Finding the biaxial strain in the (0001) plane at which Ti3Co3SiGe2 (P-6) reaches a target density

At which biaxial strain in the (0001) plane the density of Ti3Co3SiGe2 (P-6) comes to 7.05 g/cm³, within 0.01 g/cm³, is settled here by calculations with PBEsol in VASP. Only the settings -1, 0, +1 and +2 % were available for the runs.

A first run is made at +1 % and gives 6.91 g/cm³. It is known that stretching a crystal usually lowers its density. With the present value too low, the next run therefore uses 0 %, which yields 6.98 g/cm³. Linear estimation from the last two runs gives about -1.0 %. Of the available settings, -1 % lies nearest, and it yields 7.05 g/cm³. Since this result is close enough to the target of 7.05 g/cm³, the search ends.